### A prescribed band gap for ScAlN2 (P3m1) and the strain along [0001] under uniaxial stress required to reach it

The strain along [0001] under uniaxial stress at which the band gap of ScAlN2 (P3m1) attains 3.08 eV, to within 0.01 eV, is to be determined. For this purpose, calculations are carried out with rev-vdW-DF2 using VASP 6.6.1. The structures used here had previously been relaxed with r2SCAN. The settings open to calculation are restricted to -0.75, 0, +0.75 and +1.5 %.

A value of 3.15 eV results from the first run, at 0 %. This value is too high. Since a single run does not show in which direction to proceed, a second run is made at +1.5 %. It gives 3.04 eV. If the last two runs are joined by a straight line, the target is reached at about +0.95 %. The nearest setting that can be used is +0.75 %, where the value is 3.10 eV. Between +0.75 % and +1.5 %, which are adjacent among the available settings, the result passes through the target of 3.08 eV. Neither setting, however, gives a value within the tolerance. The nearest value, 3.10 eV, is found at +0.75 %, and a straight line between the two results meets the target at about +1.00 %.